Calculations with PET-MAD-S 1.6, carried out in UPET, are used to find the share of Hg replaced by Cd that brings the formation energy of Hg5Te4S (Imm2) to -0.4855 eV/atom, within 0.0100 eV/atom. Runs exist for 0, 20, 60, 80 and 100 % only.

A first calculation at 100 % returns -0.6128 eV/atom. Too low a value at the very first setting, which lies at one end of the range, leaves settings on one side only. Of these, 60 % is tried next and gives -0.4429 eV/atom. The runs at 60 % and 100 % enclose the target. The next one, at 80 %, returns -0.5170 eV/atom. No setting meets the target. Neighbouring settings 60 % and 80 % give results on either side of -0.4855 eV/atom, both outside the tolerance. Of the two, 80 % comes closest with -0.5170 eV/atom, and a linear interpolation places the target at about 71 %.